# Finding the pressure that gives ReO3 (ReO3 type) a set mean nearest-neighbour distance

The question is which pressure brings the mean nearest-neighbour distance of ReO3 (ReO3 type) to 1.867 Å, within 0.002 Å. Each run uses revPBE in GPAW 26.7.0. Available settings for runs: 0, 5, 10, 15 and 20 GPa, and none in between.

At 0 GPa, the result is 1.893 Å. The value so far is too high. Since pressure usually brings the atoms closer together, the next run uses 5 GPa, which gives 1.880 Å. On a straight line through the last two points, the target lies at about 10.0 GPa. A run at the nearest setting, 10 GPa, gives 1.868 Å. This is within tolerance of the target, 1.867 Å, and the search ends after three runs.